Picking a crystal by Debye temperature among crystals that contain tellurium

Here's a search through 12 crystals that contain tellurium for a Debye temperature of 253.27 K (tolerance 3.00 K). Each Debye temperature is a PET-OMat-S calculation in UPET, done one candidate at a time.

From earlier calculations we already know the volume per atom of every candidate:

| candidate | structure | volume per atom (Å³) |
|---|---|---|
| ThAsTe | P4/nmm | 27.59 |
| SnTe | rock salt | 32.84 |
| Sc4Te3 | R-3m | 26.12 |
| Ba2FeTeO6 | Fm-3m | 14.24 |
| Pb4TeSeS2 | C2/m | 29.75 |
| Ag2HgSiTe4 | I-42m | 32.53 |
| Zn3HgTe2SeS | Cm | 27.29 |
| Zn4TeSe2S | Pm | 24.17 |
| ZnTe | R3m | 29.56 |
| MgPbTeSe | R3m | 28.14 |
| Mg2BeCd2Te5 | R3m | 32.83 |
| Ge2SnTe2Se | P3m1 | 28.52 |

For crystals that contain tellurium, earlier results suggest that those with a larger volume per atom mostly have a lower Debye temperature. That helps narrow down which candidate to try.

The first calculation is for Ge2SnTe2Se. It gives 186.49 K.

That's too low, so next is a crystal with a smaller volume per atom: Zn4TeSe2S, at 24.17 Å³. It gives 260.18 K.

Going by a straight line through the last two results, the target sits at roughly 24.58 Å³ in volume per atom. Next is Sc4Te3 (26.12 Å³), the closest match left, at 254.80 K.

This crystal fits 253.27 K, which means the search is over after three runs.